This section identifies which of 12 films that contain oxygen reaches an ionisation energy of 6.931 eV to within 0.100 eV. Each candidate is calculated in turn with PBE in the unnamed code. For each candidate, the mean nearest-neighbour distance from earlier calculations is given below.

```
candidate         crystal structure                   film  mean nearest-neighbour distance (Å)
Ga2O3(11-20)                    R-3                  7.6 Å                               1.8595
ZnAlInO4(11-20)                 R3m                  6.6 Å                               1.9166
NaLaO2(110)                I4_1/amd                  8.5 Å                               2.2981
Rh2O3(0001)                    R-3c                  7.0 Å                               1.9829
Ta2O5(100)                     Cmmm                  5.8 Å                               1.9248
SnSiO4(100)                 P-42_1m                  9.1 Å                               1.7641
GaInO3(0001)                    R-3                 14.3 Å                               2.0085
GeO2(001)                      C2/m                 12.8 Å                               1.8199
SiGeO4(100)                    Cmmm                  6.1 Å                               1.7549
La2AlFeO6(11-20)                R-3                  8.3 Å                               1.9918
MgBe3O4(11-20)                 P3m1                  5.7 Å                               1.6171
Li2Nb2SO5(10-11)                  –  9 Å, S at the surface                               1.9513
```

The choice of candidates follows a trend from earlier results for films that contain oxygen: a larger mean nearest-neighbour distance mostly comes with a lower ionisation energy. As the first candidate, Ga2O3(11-20) has an ionisation energy of 7.721 eV. Since the result exceeds the target, the next candidate has a larger mean nearest-neighbour distance. This is Li2Nb2SO5(10-11) (1.9513 Å), which gives 6.976 eV. With a result matching 6.931 eV, this crystal is the one sought, identified after two runs.